# Search of crystals that contain germanium for a given median optical transition energy

Goal: among 14 crystals that contain germanium, find one with a median optical transition energy of 3.0 eV, within 0.2 eV. Median optical transition energy is calculated one candidate at a time with r2SCAN in VASP. Earlier calculations supply band gap for all candidates, listed below.

```
candidate          structure  band gap (eV)
ZnGeO3                   R-3           3.12
Sc2Ge2O7                C2/m           5.06
TiGeO3      cubic perovskite           2.38
MgAg2GeSe4               I-4           0.97
CdCu2GeSe4             I-42m           0.15
Ge3PbTe4                 R3m           0.73
ZnCu2GeS4              I-42m           0.79
Cu2GeS3                   Cc           0.45
Ge2PN3                  P2_1           1.11
Mg3BeGe4P8                C2           1.38
BeGeP2                 I-42d           1.15
Cu2HgGeS4              I-42m           0.32
ZrGeO3      cubic perovskite           1.66
TiGeO4                   I-4           4.58
```

The choice follows a trend seen before in crystals that contain germanium. A larger band gap there mostly means a higher median optical transition energy.

Sc2Ge2O7 is run first and gives 9.2 eV. The result is above target, so MgAg2GeSe4, with a smaller band gap of 0.97 eV, is next. It gives 4.8 eV. Result too high. Next candidate Cu2HgGeS4, band gap 0.32 eV, smaller than before. Result 3.9 eV. This is too high, so a crystal with a smaller band gap comes next: CdCu2GeSe4, whose band gap is 0.15 eV. It gives 3.0 eV. Target met. This crystal ends the search after four runs.